This section describes how I searched for the pressure at which the minimum direct gap of ZrTiO4 (P-4m2) equals 2.47 eV within 0.01 eV, with calculations at the PBE level in CP2K. All calculations used structures that had previously been relaxed with r2SCAN. Only 0, 5, 10 and 20 GPa can be used as settings.

I started at 0 GPa, which gives 2.42 eV. The value from the first run, taken at an end of the range, was too low. The settings left to try all lie on the same side of it. Of these, 5 GPa is next, with a result of 2.45 eV. A linear estimate from the last two points gives about 8.3 GPa, so I chose the nearest available setting, 10 GPa. This yields 2.48 eV. That is close enough to the target of 2.47 eV, and no further runs were needed.